### Finding the right transverse speed of sound among crystals of space group I-42m

Looking for a transverse speed of sound of 2.3 km/s within 0.1 km/s among 14 crystals of space group I-42m, calculating one candidate at a time with MACE-MPA-0 in MACE. The mean atomic mass of each candidate is already known:

| candidate | mean atomic mass (u) |
|---|---|
| Ba6SiGeO10 | 60.3 |
| In2CdGeSb4 | 112.7 |
| ZrZnCu2Se4 | 74.9 |
| Cu3PTe4 | 91.5 |
| Li2CoSnS4 | 40.0 |
| Li2HgSiSe4 | 69.8 |
| LiMn2InTe4 | 92.8 |
| In2CdGeBi4 | 156.3 |
| LiMg2InS4 | 37.3 |
| In4As3P | 89.4 |
| CaZn3O4 | 37.5 |
| MnAg2SnS4 | 64.7 |
| In2CdGeAs4 | 89.3 |
| In2CdGeP4 | 67.3 |

For crystals of space group I-42m, past results show mean atomic mass and transverse speed of sound mostly moving in opposite directions: a higher mean atomic mass, a lower transverse speed of sound. That steers the search. Starting with Cu3PTe4: 1.7 km/s. That falls short. Trying a lower mean atomic mass with Li2CoSnS4 (40.0 u) gives 2.3 km/s. That settles it: this is the crystal we were looking for.